## Adjustment of the biaxial strain in the (11-20) plane to reach a chosen in-plane stress for AlGa4Sb5 (R3m)

This workflow searches for the biaxial strain in the (11-20) plane that brings the in-plane stress of AlGa4Sb5 (R3m) to 1.45 GPa (tolerance 0.20 GPa). Each run is an LDA calculation in CP2K. Only the settings -1.6, -0.8, +0.8 and +1.6 % are available for runs in this workflow.

The first run, at +1.6 %, gives 1.84 GPa.

At this point the result is too high. It is known that more stretching needs more tensile stress, so the search moves to -0.8 %, obtaining -0.97 GPa.

The target lies between the results at -0.8 % and +1.6 %, so the next run is at +0.8 %, between the two. It gives 0.95 GPa.

As the neighbouring settings +0.8 % and +1.6 % bracket 1.45 GPa but both miss the tolerance, the search closes without a result. The nearest value is 1.84 GPa, obtained at +1.6 %, and a straight line between the two results meets the target at approximately +1.25 %.